Which of 13 crystals that contain lithium has a transverse speed of sound of 2.16 km/s, within 0.05 km/s? We calculated the transverse speed of sound for one candidate at a time with PW91 in SIESTA 5.4.2. The table gives the mean nearest-neighbour distance of each candidate, taken from earlier calculations.

\begin{tabular}{lr}
\hline
candidate & mean nearest-neighbour distance (Å) \\
\hline
Li2InNi (F-43m) & 2.69 \\
LiNbO3 (R-3) & 1.95 \\
NaLiS (half-Heusler) & 2.70 \\
LiLaAg2 (P4/mmm) & 3.11 \\
LiBiTe2 (R-3m) & 3.07 \\
Li4H3IO3 (P2\_1/m) & 1.50 \\
LiZnAlF6 (P312) & 1.89 \\
Li4Zr3Ti (I4mm) & 2.99 \\
Li2ZrTi (Imma) & 2.93 \\
Li4ZrTi3 (I4mm) & 2.87 \\
LiNbO3 (R3c) & 1.94 \\
LiPt3 (Cu3Au type) & 2.74 \\
Li2TiWO6 (R3) & 1.91 \\
\hline
\end{tabular}

For crystals that contain lithium, earlier results show that a larger mean nearest-neighbour distance mostly goes with a lower transverse speed of sound. The choice of candidate follows this.

For LiZnAlF6, the first candidate, the transverse speed of sound is 3.31 km/s. Too high. A larger mean nearest-neighbour distance should help, so LiLaAg2 (3.11 Å) comes next, giving 1.67 km/s. The last two results, taken on a straight line, point to a mean nearest-neighbour distance near 2.75 Å. Next is LiPt3, closest at 2.74 Å. It gives 2.17 km/s. This crystal matches the target of 2.16 km/s, and the search stops.